The maximum zone-centre phonon frequency without LO shift of crystals that contain germanium and the choice of a suitable crystal

Using PET-MAD-S 1.6 in UPET 0.3.1, the maximum zone-centre phonon frequency without LO shift is calculated for one candidate after another, in order to find which of 13 crystals that contain germanium reaches 334.7 cm⁻¹ within 20.0 cm⁻¹.

Already known for all candidates is the mean atomic mass, listed in the table below.

```
candidate	structure	mean atomic mass (u)
Ba2PtGe3	P6/mmm	114.61
Zr2GeSn	P3m1	93.45
TaWSi2Ge2	P4mm	94.37
ZnAlGe	P4mm	55.00
MgGePb2N4	I-4	70.92
Si2GeSnC2	P3m1	45.26
Si6GeSn3	R3m	59.73
Si2GeSn	P3m1	61.88
WGe2	I4/mmm	109.70
SiGe5	P2_1	65.21
Si7Ge5	Cm	46.65
Si4GeC5	I-4	24.50
Si5Ge8Sn3	Pmm2	67.35
```

Among crystals that contain germanium, the maximum zone-centre phonon frequency without LO shift has in earlier results mostly fallen as the mean atomic mass rises, and the search is guided accordingly.

The first crystal calculated is MgGePb2N4, with a result of 691.8 cm⁻¹.

As the value exceeds the target, the next candidate should have a higher mean atomic mass. This is Ba2PtGe3, at 114.61 u, which gives 256.2 cm⁻¹.

The last two results, joined by a straight line, point to a mean atomic mass of about 106.74 u. The nearest candidate left is WGe2 (109.70 u), which gives 264.8 cm⁻¹.

The value is too low. Taking TaWSi2Ge2 next, whose mean atomic mass is 94.37 u and thus lower, gives 336.0 cm⁻¹.

The target is reached with TaWSi2Ge2, whose result is 336.0 cm⁻¹. This required four runs.